The task: among 9 sheets that contain titanium, find one with an energy above the bulk of 0.310 J/m², within 0.005 J/m². Each candidate takes a MACE-MPA-0+D3(BJ) calculation in MACE, run one after another. Here is the layer spacing of each candidate, as found in earlier calculations.

```
candidate       form  layer spacing (Å)
ZrTiP2Cl2   3 layers             6.1257
ZrTiI2N2    2 layers             9.4534
TiZnAs2S8   2 layers             5.9514
Ti2BrN2Cl   2 layers             8.0888
TiRhCl6     2 layers             5.9852
ZrHf2TiS8   2 layers             5.7005
Hf4TiSnS12  2 layers             5.6077
Ti2Sn3S10   2 layers             5.5183
TiSn2S6     2 layers             5.4683
```

For sheets that contain titanium, earlier results suggest that the energy above the bulk is mostly lower when the layer spacing is larger. We let this guide the search.

1. Starting with TiSn2S6, we get an energy above the bulk of 0.456 J/m².
2. The result is above the target, so we move to a larger layer spacing. The crystal ZrTiI2N2, at 9.4534 Å, gives 0.305 J/m².

That is close enough to the target of 0.310 J/m², so this crystal is the answer.